We sought the biaxial strain in the (0001) plane at which the minimum direct gap of GaN (wurtzite) reaches 1.637 eV within 0.005 eV, using PBE calculations in CP2K. Calculations are available only at the following settings: -1, -0.5, 0, +0.5 and +1 %.

The first setting, 0 %, gives a value of 1.621 eV.

As the result lies below the target and a single run does not indicate which way to proceed, we tried −0.5 %, which gives 1.647 eV. The search ends without a setting that meets the tolerance. The target of 1.637 eV falls between the results obtained at −0.5 % and 0 %, which are adjacent among the available settings. The nearest value, 1.647 eV, belongs to −0.5 %. A straight line between the two results would reach the target at about −0.31 %.